**Determination of the biaxial strain in the (001) plane at which Ba2SrTi3O9 (Cmmm) attains a specified density**

Which biaxial strain in the (001) plane gives Ba2SrTi3O9 (Cmmm) a density of 5.937 g/cm³, to a tolerance of 0.020 g/cm³? Runs with PBEsol in VASP 6.6.1 settle the question. The available runs are limited to the settings -2, -1, 0, +1 and +2 %.

The first calculation, at +1 %, yields 5.772 g/cm³.

The value so far is too low. Since stretching a crystal usually lowers its density, the next setting is −1 %, which gives 5.928 g/cm³.

The result meets the target within the tolerance, and the search stops here, after two runs.